Using VASP with PBEsol, we search for the strain along [001] under uniaxial stress at which the uniaxial stress of Al2GaSb3 (I-4m2) equals 0.28 GPa to within 0.05 GPa. The settings open to us are limited to -1, -0.5, +0.5 and +1 %, so only these can be considered.

Our starting point is −1 %. There the result is −0.53 GPa. The result is too low. Physics helps with the next choice here: more stretching needs more tensile stress. Following this, we move to −0.5 %, which gives −0.27 GPa.

If we draw a straight line through the last two results, it meets the target near +0.56 %. We therefore run at +0.5 %, the closest available setting, and obtain 0.27 GPa. So +0.5 % is the answer, with a value of 0.27 GPa. We needed three runs to reach it.